Among 11 crystals that contain phosphorus, I looked for one with a Young's modulus of 70.75 GPa to within 10.00 GPa. The calculations were done with PET-OMat-S in UPET 0.3.1, one candidate at a time. From earlier calculations, the mean nearest-neighbour distance of each candidate is already known. Here they are:

\begin{tabular}{lr}
\hline
candidate & mean nearest-neighbour distance (Å) \\
\hline
Al2BAs2P (P3m1) & 2.25 \\
Ba2NaLiP2 (P-62m) & 3.04 \\
TaNb3P3N (Pm) & 2.42 \\
Al4Ga2Sb3P3 (Pm) & 2.48 \\
CoReP (Pnma) & 2.22 \\
Al4In2As5P (P3m1) & 2.68 \\
BaFe2AsP (I4mm) & 2.46 \\
BeCdSi2P4 (I-4) & 2.28 \\
Al3BAsP3 (Pmm2) & 2.28 \\
Al3AsP2 (Imm2) & 2.40 \\
Al3Ga2As2P3 (Cm) & 2.40 \\
\hline
\end{tabular}

Among crystals that contain phosphorus, a larger mean nearest-neighbour distance has mostly gone with a lower Young's modulus in earlier results. That helped decide which candidate to try.

I started with CoReP, which gave 363.95 GPa. The value is too high, so the next choice was Ba2NaLiP2, whose mean nearest-neighbour distance is larger at 3.04 Å. It came out at 32.62 GPa. The result lies below the target. The next candidate was Al4In2As5P, with a smaller mean nearest-neighbour distance of 2.68 Å, and it gave 44.13 GPa. Too low, so the search moved to a smaller mean nearest-neighbour distance. The next candidate, Al4Ga2Sb3P3 with 2.48 Å, gave 84.20 GPa. The short version is that the search found nothing. Its guiding rule and the values we have so far point to a mean nearest-neighbour distance between 2.48 Å and 2.68 Å for the crystal we are after. Among the candidates still untried, none has a value in that interval. Of everything we computed, Al4Ga2Sb3P3 was nearest, at 84.20 GPa.